## Finding the biaxial strain in the (010) plane that gives PdPt3Te4 (Cm) a chosen density

I tried to determine the biaxial strain in the (010) plane at which PdPt3Te4 (Cm) reaches a density of 11.40 g/cm³, allowing a deviation of 0.02 g/cm³. All runs were done with LDA in SIESTA. Only -1, 0, +1 and +2 % could be used as settings in my runs.

At 0 %, where I began, the value came out as 11.28 g/cm³.

The value so far was too low. Since stretching a crystal usually lowers its density, I moved to -1 %, which gave 11.40 g/cm³. Because this result is within the tolerance of the target, I did not need any further runs.